### Finding a crystal with the wanted band gap among crystals that contain aluminium

The question is which of 9 crystals that contain aluminium has a band gap of 1.1 eV, within 0.1 eV. I calculated candidates one at a time using PBE in GPAW 26.7.0.

Earlier calculations already give the mean nearest-neighbour distance for all candidates. Here they are:

```
candidate    structure  mean nearest-neighbour distance (Å)
YSc2AlIn2N6         C2                               2.1898
AlAgO2            R-3m                               1.9895
AlCuO2            R-3m                               1.9024
ScAlGa2As4          Pc                               2.5073
HfVAlC            P3m1                               2.3029
Sr3Hf3Al16        C2/m                               2.7334
Sc2AlInN4       P4/mmm                               2.1172
AlGaIn8Sb10         Cm                               2.7933
YAl3N4            P3m1                               1.9437
```

The choice follows a trend seen earlier among crystals that contain aluminium, where a larger mean nearest-neighbour distance mostly goes with a smaller band gap. First candidate: AlCuO2, with 1.7 eV. To bring the value down I chose Sc2AlInN4, with a larger mean nearest-neighbour distance (2.1172 Å). It gives 0.9 eV. The linear estimate from the last two points gives a mean nearest-neighbour distance of about 2.0635 Å. Of the remaining crystals, AlAgO2 comes closest at 1.9895 Å, with 1.4 eV. After three runs, the search ends without a match. Going by the results so far and the rule I used to pick candidates, the crystal I am after should have a mean nearest-neighbour distance between 1.9895 Å and 2.1172 Å, but none of the untried candidates falls in that range. The closest I got was Sc2AlInN4, at 0.9 eV.